Among 10 films that contain cobalt, one is sought whose net spin moment per atom equals 0.45 μB, to within 0.09 μB. Candidates are calculated one after another with PBE, using VASP.

The densities of states near the Fermi level of the candidates are known from previous calculations and are given below.

| candidate | crystal structure | film | DOS within 0.2 eV of the Fermi level (states/eV per atom) |
|---|---|---|---|
| CaCo2P2(100) | I4/mmm | 7.7 Å | 0.541 |
| FeCoNi2Si4(110) | – | 9 Å, Fe at the surface | 0.722 |
| ZrCoH3(100) | Cmcm | 5.3 Å | 0.445 |
| CoPt(110) | P4/mmm | 3.8 Å | 1.455 |
| FeCo2Ni2(110) | I4/mmm | 5.3 Å | 1.412 |
| Fe3Co(010) | – | 8 Å, Co at the surface | 0.890 |
| AlCo2Pt(110) | – | 8 Å, Pt at the surface | 1.234 |
| Fe2Co(110) | Cmme | 3.5 Å | 0.987 |
| CoGe(110) | CsCl type | 8.3 Å | 0.736 |
| Fe2Co3Ni3(111) | – | 8 Å, Co at the surface | 1.006 |

For films that contain cobalt, the density of states near the Fermi level and the net spin moment per atom have been found to rise together in most cases, which informs the selection of the next candidate.

The initial candidate, CaCo2P2(100), gives a value of 0.00 μB. As the result is too low, FeCoNi2Si4(110) is chosen next, its density of states near the Fermi level of 0.722 states/eV per atom being higher. It produces 0.19 μB. A linear estimate from the last two results puts the target near a density of states near the Fermi level of 0.970 states/eV per atom. Of the candidates still available, Fe2Co(110), at 0.987 states/eV per atom, is closest, and its calculation yields 2.49 μB. The last two results, taken along a straight line, suggest a density of states near the Fermi level near 0.752 states/eV per atom. Among those not yet calculated, CoGe(110) comes closest at 0.736 states/eV per atom. Its result is 0.29 μB. This result is too low, so a crystal with a higher density of states near the Fermi level is taken next: Fe3Co(010), whose density of states near the Fermi level is 0.890 states/eV per atom. It gives 2.41 μB. Taken together with the guiding rule, the results place the density of states near the Fermi level of the desired crystal between 0.736 states/eV per atom and 0.890 states/eV per atom, in keeping with the target of 0.45 μB. No candidate yet to be examined has a density of states near the Fermi level in this range, and the search therefore concluded without a result. Of the crystals computed, CoGe(110) came closest, with 0.29 μB.